## Looking through crystals of space group P4/mmm for a suitable density

Using MACE with MACE-MPA-0, the density is calculated for one candidate at a time, to find which of 10 crystals of space group P4/mmm has a value of 9.833 g/cm³, within 0.200 g/cm³.

Before the search starts, the mean atomic mass of each candidate is known. The values are given below.

| candidate | mean atomic mass (u) |
|---|---|
| NiWSi2 | 74.68 |
| CaTi2SnO6 | 35.05 |
| LaSnB12 | 27.67 |
| SrLiO2 | 31.64 |
| Mn2FeSnC | 59.29 |
| La2YTi3O9 | 43.62 |
| Al2RhMo | 63.21 |
| In2BrCl | 86.25 |
| TaWC2 | 97.20 |
| LaYTi2O6 | 41.95 |

Previous results for crystals of space group P4/mmm indicate that the density is mostly higher where the mean atomic mass is higher. This relation guided the search.

1. For the first candidate, SrLiO2, the calculated density is 3.810 g/cm³.
2. Since the result is below the target, a crystal with a higher mean atomic mass is chosen next. This is NiWSi2, whose mean atomic mass is 74.68 u, and it gives 9.724 g/cm³.

This matches the target of 9.833 g/cm³ within the tolerance, so the search among the crystals ends here.